## Search over strain along [001] under uniaxial stress for a given mean nearest-neighbour distance of Ba2HfO4 (I4/mmm)

For Ba2HfO4 (I4/mmm), we look for the strain along [001] under uniaxial stress at which the mean nearest-neighbour distance equals 2.2089 Å within a tolerance of 0.0020 Å. The answer is found by running PBEsol calculations in VASP at several settings. Runs can be carried out at -3, -2, -1 and 0 % and at no other settings.

The first run, at 0 %, gives 2.2431 Å.

The value so far was too high, and since stretching a crystal usually moves its atoms apart, the search moved to −1 %, which gave 2.2323 Å.

From a straight line through the previous two points, the target should lie at about −3.2 %. The run at −3 %, the closest setting available, returns 2.2083 Å.

This is within the tolerance of the target, so the search ended here after three runs.